Target: a mean nearest-neighbour distance of 2.79 Å ± 0.01 Å for Zn3CdTe4 (Pm), by adjusting the share of Zn replaced by Mg. Calculations: r2SCAN+D3(BJ), the unnamed code. Runs are only possible at the settings 0, 33.3, 66.7 and 100 %.

The first run, at 0 %, gives 2.65 Å.
Since the first run already sat at the end of the range and fell short of the target, only settings on one side are left. Next is 33.3 %: 2.68 Å.
The direction was right, the step too short. At 66.7 %, further on, the result is 2.72 Å.
Still short of the target, so we continue in the same direction to 100 % and get 2.79 Å.
With this result inside the tolerance, the search is complete.